### Finding the biaxial strain in the (111) plane at which GaAs (Pa-3) reaches a target in-plane stress

This section seeks the biaxial strain in the (111) plane that brings the in-plane stress of GaAs (Pa-3) to 2.346 GPa, within 0.300 GPa. The calculations are done with Tersoff in LAMMPS 22 Jul 2025. Within this work, runs are possible at -3, -1.5, +1.5 and +3 % and at no other settings.

A first run is made at +3 % and gives 4.360 GPa.

It is known that more stretching needs more tensile stress. With the present value too high, the next run therefore uses +1.5 %, which yields 2.534 GPa. This is within the tolerance, so the search ends here.